Search over pressure for TaCuAg2Te4 (P-42m): the lattice parameter a should come to 6.28 Å within 0.02 Å. Calculations: rev-vdW-DF2, CP2K 2026.2. Runs are limited to 0, 1.5, 3 and 6 GPa.

First run at 6 GPa: 6.04 Å. Current value: too low. It is known that pressure usually shortens the lattice parameters. This points to 1.5 GPa as the next setting, and it gives 6.28 Å. That is near enough to 6.28 Å, so the search ends after two runs.